# Exercise: adjusting the biaxial strain in the (0001) plane to set the minimum optical phonon frequency of MgGeN2 (R3m)

Using VASP with PBE, we search for the biaxial strain in the (0001) plane at which the minimum optical phonon frequency of MgGeN2 (R3m) equals 159.1 cm⁻¹ within 0.4 cm⁻¹. The runs are restricted to -2, -1, 0, +1 and +2 %, and no other settings can be used.

A first run at 0 % yields 155.2 cm⁻¹.

That value is too low, but a single run does not show in which direction to move. A second run at -1 % gives 151.7 cm⁻¹.

A straight line through the last two runs reaches the target at about +1.1 %. The nearest available setting is +1 %, which gives 157.9 cm⁻¹.

The last step went in the right direction but not far enough, so the next run is at +2 %. It gives 159.9 cm⁻¹.

The search ends without a match. Settings +1 % and +2 % are neighbours and their results lie on either side of 159.1 cm⁻¹, but both miss the tolerance. Of the two, +2 % comes closest with 159.9 cm⁻¹. Joining the two results with a straight line gives an estimate of about +1.6 % for the target.